This section determines, by calculation with PBE in Quantum ESPRESSO, the thickness of a film with (0001) faces that gives MgSiO3 (R-3) a band gap of 3.967 eV to within 0.008 eV. At settings other than 4.6, 9.1, 13.7 and 18.3 Å, no runs could be done.

At 13.7 Å, the first calculation yields 3.991 eV.
Being too high, the result calls for a change of setting whose direction is not yet known. The run at 4.6 Å gives 3.184 eV.
Since the results at 4.6 Å and 13.7 Å bracket the target, a run is made at 9.1 Å, which lies between them. It yields 3.970 eV.
With 3.970 eV at 9.1 Å, the target of 3.967 eV is met.

The runs described above are listed below in the order in which they were carried out.

| thickness (Å) | band gap (eV) |
|---|---|
| 13.7 | 3.991 |
| 4.6 | 3.184 |
| 9.1 | 3.970 |